**TiS2 (Fd-3m): lattice parameter a as controlled by pressure**

Using PBE in SIESTA, the pressure was adjusted from run to run to bring the lattice parameter a of TiS2 (Fd-3m) to 9.8313 Å, within 0.0200 Å. The available settings are limited to 0, 2, 4, 6 and 8 GPa.

At 6 GPa, the starting point, the result is 9.5121 Å. The value so far is too low. Since pressure usually shortens the lattice parameters, the next run used 2 GPa, which gave 9.7073 Å. From a linear estimate the target should lie at roughly -0.5 GPa. The run is made at 0 GPa, the closest available setting, and returns 9.8333 Å. The value is accepted, being within the tolerance, and the search ends.